# Band gap of LiGeBO4 (I-4) as a function of thickness of a film with (100) faces

At what thickness of a film with (100) faces does the band gap of LiGeBO4 (I-4) come to 2.5 eV, within 0.1 eV? To answer this, we carried out PBE calculations with CP2K. All structures were taken from an earlier relaxation with PBEsol. Runs could be performed only at 4.5, 6.8, 9 and 11.3 Å.

Starting at 9 Å, we obtain 3.3 eV.

Because the value is too high and one run gives no direction, we made a second run at 11.3 Å. This yields 3.5 eV.

The last step went in the wrong direction, so the next run is on the other side, at 6.8 Å. It gives 2.5 eV.

This is within the tolerance of the target, and the search ends here.